At which biaxial strain in the (001) plane does the volume per atom of CaSe (rock salt) reach 27.4 Å³, within 0.1 Å³? Calculations with PBE in GPAW 26.7.0 answer this. Runs are possible only at the following settings: -1, 0, +1 and +2 %.

A first run at 0 % yields 26.5 Å³. So far the result is too low, and because stretching a crystal usually gives it more volume, the search moves to +2 %: 27.4 Å³. The result is within the tolerance, and the search stops.